**Selecting one of the single layers by its electron affinity**

The question is which of 9 single layers reaches an electron affinity of 2.88 eV to within 0.10 eV. Candidates are calculated one after another with rSCAN in VASP. Before these calculations, all structures were relaxed with PBE.

The band gap of each candidate is known from earlier calculations and is listed below.

```
candidate  band gap (eV)
Sb2S3                1.4
H3ClO                6.6
In2ICl               2.2
Zr2PtSnS8            1.2
SbAsTe2Se            0.4
H3OF                 8.0
Cd2PI                0.9
GaSbTe2Se            0.9
Sn2Pb2SO3            2.2
```

Earlier results for single layers show that those with a larger band gap mostly have a smaller electron affinity. This guides the choice of candidates.

The search starts with SbAsTe2Se, which gives 4.34 eV. The result exceeds the target. The next candidate therefore has a larger band gap: In2ICl (2.2 eV), which gives 2.84 eV. This crystal meets the target of 2.88 eV, which concludes the search after two runs.